# Share of Ge replaced by Si as a control on the lattice parameter c of GeSnO4 (I4_1md)

We ask at which share of Ge replaced by Si the lattice parameter c of GeSnO4 (I4_1md) reaches 5.96 Å, within 0.01 Å, and answer this with calculations using MACE-MPA-0+D3(BJ) in MACE. Runs are available at 0, 25, 50, 75 and 100 % and at no other settings.

The first run, at 75 %, gives 5.99 Å. We need a second point to find the direction, as the result is too high. At 50 %, the calculation yields 6.04 Å. Drawing a straight line through the two latest results puts the target near 90 %. At 100 %, the closest setting on offer, the result is 5.94 Å. No available setting meets the target. The target of 5.96 Å lies between the results for 75 % and 100 %, which are neighbours, and 100 % comes closest with 5.94 Å. Linear interpolation between them places the target near 90 %.